To find the share of As replaced by P that gives AlBAsN (P-6m2) a density of 2.752 g/cm³ (within 0.050 g/cm³), we ran a series of PBE+D3(BJ) calculations in Quantum ESPRESSO. Only the settings 0, 25, 50, 75 and 100 % can be used here, so any value in between has to be judged from these runs.

Run 1 is at 50 % and yields 2.996 g/cm³. Since the value is too high and one run says nothing about direction, we add a run at 100 %, which yields 2.439 g/cm³. A linear estimate from the last two runs puts the target near 72 %. We run at 75 %, the closest available setting, and get 2.723 g/cm³. This is acceptably close to the target of 2.752 g/cm³, so the search is complete.